Determination of the pressure at which ScInO3 (C2/m) attains a target band gap

For ScInO3 (C2/m), the pressure giving a band gap of 4.65 eV, with a tolerance of 0.01 eV, was searched for. The calculations were carried out at the HSEsol level using VASP 6.6.1. Prior to these calculations, the structures were relaxed with PBEsol. Only the settings 0, 2.5, 5 and 10 GPa can be used for the runs.

The first run, at 0 GPa, gave 4.48 eV. A value below the target was obtained in the first run, which used a setting at one end of the range. The search is therefore continued on the one remaining side, with 5 GPa. The result is 4.66 eV. This lies within the tolerance, and the search is ended. The setting at which exactly 4.65 eV would be obtained is estimated by interpolation at about 4.72 GPa.